### Searching crystals of space group Fm-3m for a wanted band gap

The question is which of 9 crystals of space group Fm-3m has a band gap of 2.83 eV, within 0.10 eV. The band gap is calculated with HSE06@PBE in GPAW, one candidate at a time. Before these calculations, the structures were relaxed with PBE, a different method.

The table gives the known mean atomic mass of each candidate.

```
candidate  mean atomic mass (u)
Cs2TeBr6                     97
Sr2NbInO6                    48
Sr2TaInO6                    57
Tl2SiF6                      61
KLaZr2O6                     46
K2NaYF6                      30
Cs2YAgCl6                    68
Sr2MgWO6                     48
Rb2GeF6                      40
```

The choice of candidates rests on earlier results for crystals of space group Fm-3m: those with a higher mean atomic mass mostly have a smaller band gap.

1. First candidate: Sr2NbInO6, giving 5.63 eV.
2. The result is above the target, so I took Cs2YAgCl6, with a higher mean atomic mass of 68 u. It gives 5.34 eV.
3. That is too high, so the next candidate has a higher mean atomic mass: Cs2TeBr6, at 97 u. It gives 2.81 eV.

This is the crystal I was looking for, so the search ends here.